At which biaxial strain in the (001) plane does the Fermi velocity of TiH2 (I4/mmm) come to 2.626 ×10⁵ m/s, within 0.040 ×10⁵ m/s? Calculations with LDA in FLEUR answer this. Before these calculations, the crystal structures had been relaxed with r2SCAN. The data set covers -1.6, -0.8, 0, +0.8 and +1.6 % and no intermediate settings.

First, at 0 %: 2.395 ×10⁵ m/s. This is too low, and one run does not show which way to go, so a second run follows at −0.8 %. It gives 2.149 ×10⁵ m/s. Drawing a straight line through the last two results puts the target near +0.75 %. The closest setting on offer, +0.8 %, gives 2.635 ×10⁵ m/s. With the target of 2.626 ×10⁵ m/s met within the tolerance, the search ends.